Which of 11 crystals that contain aluminium has a band gap of 1.25 eV, within 0.10 eV? We calculate the band gap one candidate at a time with PBE in the unnamed plane-wave code.

Each candidate's mean atomic mass, already known, appears in the table below.

```
candidate,structure,mean atomic mass (u)
ScAlGaBiO6,R3,44.7
AlB2Sb3,P3m1,69.0
Al2In2AsP3,Amm2,56.4
Al2In2CoAu,R-3m,89.9
AlIn2N3,C2/m,49.8
AlIn3P4,P-43m,61.9
YAlP2,P3m1,44.5
AlInPt5,P4/mmm,159.6
Al2In2Sb3As,Imm2,90.5
InAlSb2,R3m,96.3
YScAl2O6,R32,28.4
```

Since earlier results for crystals that contain aluminium show a higher mean atomic mass mostly accompanying a smaller band gap, the search among them relied on this tendency. Starting with AlInPt5, the calculated band gap is 0.00 eV. This is too low, so a crystal with a lower mean atomic mass comes next: InAlSb2, whose mean atomic mass is 96.3 u. It gives 0.19 eV. The value falls short of the target, so the next candidate has a lower mean atomic mass. This is AlB2Sb3, with 69.0 u, and it gives 0.00 eV. The result for AlB2Sb3 runs against the rule of thumb and away from the target, indicating that the mean atomic mass does not fully determine it. The search proceeds. To raise the result, we choose a crystal with a lower mean atomic mass, YScAl2O6 at 28.4 u, which gives 4.04 eV. Following a linear estimate of about 56.4 u for the mean atomic mass, we choose Al2In2AsP3, the closest remaining candidate at 56.4 u, and obtain 1.22 eV. The search thus ends with this crystal as the one that was sought.